Searching crystals of space group I4mm that contain oxygen for a target band gap

Which of 10 crystals of space group I4mm that contain oxygen has a band gap of 1.150 eV, within 0.080 eV? The band gap is calculated with PBE in Quantum ESPRESSO 7.5, one candidate at a time. Previous calculations provide the formation energy of each candidate. They are listed in the table below.

| candidate | formation energy (eV/atom) |
|---|---|
| SrCaIrO4 | −1.91 |
| WMo2TeO12 | −1.61 |
| CaLaAlO4 | −3.16 |
| YGaPbO4 | −2.10 |
| WGeO5 | −1.70 |
| HfWO5 | −2.60 |
| TaNbO5 | −2.63 |
| Sr2CaZr2O7 | −3.16 |
| Sr2CaTi2O7 | −3.10 |
| Sr2CaHf2O7 | −3.23 |

For crystals of space group I4mm that contain oxygen, previous results suggest a simple guide: where the formation energy is higher, the band gap is mostly smaller. The candidates are picked with this in mind.

For WGeO5, the first candidate, the calculated band gap is 1.868 eV.

The value is too high. A higher formation energy should help, so WMo2TeO12 (−1.61 eV/atom) is next. Its result is 1.114 eV.

With this result the search is complete, and this is the crystal that was looked for.